The Fermi velocity we want: a search through crystals that contain iridium

You want to know which of 11 crystals that contain iridium comes to a Fermi velocity of 5.041 ×10⁵ m/s, give or take 0.080 ×10⁵ m/s. I work through them one at a time with PBE in VASP.

From earlier calculations, the candidates have the following values of volume per atom.

```
candidate	volume per atom (Å³)
HfIr3 (Cu3Au type)	15.6
MgIrAs2 (R3m)	24.0
Co2AgIr (P3m1)	13.7
CoIr (NiAs type)	12.9
AuIr (CsCl type)	16.1
IrSn2 (fluorite)	22.2
MgIr2Sn (Heusler)	16.1
MgIrSb2 (R3m)	29.8
VPtIrRe (Pmm2)	14.4
MgIrP2 (R3m)	21.0
TaCo2Ir (P4/mmm)	13.1
```

I let earlier results for crystals that contain iridium guide the choice. In those, the Fermi velocity is mostly higher where the volume per atom is larger. For AuIr, the first candidate, the Fermi velocity comes out at 3.513 ×10⁵ m/s. The result falls short, so a crystal with a larger volume per atom comes next. For IrSn2 (22.2 Å³) I get 7.191 ×10⁵ m/s. Since the result lies above the target, I pick MgIrP2, whose volume per atom is smaller at 21.0 Å³. It gives 5.030 ×10⁵ m/s. It falls within the tolerance, so this crystal is the one, found after three runs.